At which biaxial strain in the (0001) plane does the volume per atom of GeBi2Sb2Se7 (P3m1) come to 28.283 Å³, within 0.030 Å³? Calculations with rVV10 in the unnamed code are used to answer this. Runs can be performed at -1, -0.5, 0, +0.5 and +1 %, and at no other setting.

The search starts at 0 %, with a result of 28.151 Å³.

It is known that stretching a crystal usually gives it more volume. As the value was too low, the search moved to +1 %, and the result was 28.408 Å³.

The linear estimate from the last two runs is about +0.51 %. The run is made at +0.5 %, the nearest available setting, and gives 28.276 Å³.

With 28.276 Å³ at +0.5 %, the target of 28.283 Å³ is met. In total, three runs were made.